Which of 9 sheets that contain aluminium has a minimum direct gap of 5.28 eV, within 0.20 eV? You calculate the minimum direct gap for one candidate at a time with rev-vdW-DF2 in VASP.

For each candidate we already know the mean nearest-neighbour distance from previous calculations, as the table shows.

```
candidate	form	mean nearest-neighbour distance (Å)
Al2InTlBr8	single layer	2.632
Mg2Al2Se5	2 layers	2.475
AlTlBr4	single layer	2.634
Al8Te2Se3S3	single layer	2.442
ScAlCl6	2 layers	2.359
AlClO	single layer	2.016
AlSe	5 layers	2.474
AlInTeSe	3 layers	2.668
AlCl3	2 layers	2.333
```

Among sheets that contain aluminium, those with a larger mean nearest-neighbour distance mostly have a smaller minimum direct gap in earlier results, and this guides our choice.

You start with Mg2Al2Se5, which gives 1.21 eV. To raise the value, you take AlClO, with a smaller mean nearest-neighbour distance (2.016 Å), and obtain 6.06 eV. To bring the value down, you take AlCl3, with a larger mean nearest-neighbour distance (2.333 Å), and obtain 5.32 eV. That matches the target of 5.28 eV, and the search ends after three runs.